Finding the biaxial strain in the (0001) plane that gives MoTeSe (R3m) the wanted minimum direct gap

The minimum direct gap of MoTeSe (R3m) should come to 1.12 eV, within 0.01 eV. I searched for the biaxial strain in the (0001) plane that does this, using PBE+D3(BJ) in VASP. The calculations can only be done at 0, +1, +2 and +3 %, so those are the values to pick from.

I started at 0 %. That gave 1.38 eV. My first run was at an end of the range. The value came out too high. That leaves settings on one side only, so I moved to +2 %. It gives 1.19 eV.

From the last two runs, a linear estimate gives roughly +2.7 %. So I ran +3 %, the nearest setting. That gave 1.11 eV. This lies within the tolerance of the target. The search took three runs.